The question is which strain along [1-100] under uniaxial stress gives AlB5N6 (P3m1) a band gap of 3.252 eV, allowing a deviation of 0.020 eV. I answer it with GPAW, at the PBEsol level. Before these calculations I relaxed the crystal structures with a different method, PBE. Calculations can be done at -2, -1, 0, +1 and +2 % and at no other settings.

Beginning with 0 %, I get 3.163 eV. Too low. To find the direction I need a second point, and at −2 % I obtain 2.850 eV. A linear estimate from the last two runs puts the target near +0.6 %. I run at +1 %, the closest available setting, and get 3.208 eV. The direction was right but the step too short. At +2 %, further on, the result is 3.253 eV. With this value inside the tolerance, the search is complete after four runs. The runs, interpolated, place the exact value 3.252 eV near +1.98 %.